Which of 8 crystals of 5 elements has a band gap of 1.225 eV, within 0.100 eV? Calculations with r2SCAN+D3(BJ)-ATM in the unnamed code answer this, one candidate at a time. All structures had first been relaxed with r2SCAN, and the present calculations were carried out on these relaxed structures.

The candidates are listed below together with their mean atomic mass, which is known already.

```
candidate            mean atomic mass (u)
Mg4Si2GeSnN8 (P1)                      29
ScGaSiGeO7 (P1)                        30
AlGa3InBP6 (P1)                        46
Li2YSbTe2Se2 (P2/m)                    80
GaCd2AgSe2S2 (Fmm2)                    78
Ca3LiMgB3N6 (R-3m)                     19
TiSiGeSnO8 (P1)                        33
CuAg2C3S3N3 (Cm)                       38
```

Earlier results for crystals of 5 elements show that those with a higher mean atomic mass mostly have a smaller band gap. This guides the choice among the candidates. A first calculation, for AlGa3InBP6, gives 1.486 eV. The value is above the target, and the next candidate is therefore GaCd2AgSe2S2, whose mean atomic mass of 78 u is higher. Its result is 1.183 eV. The value lies within the tolerance, so this is the crystal the search was meant to find.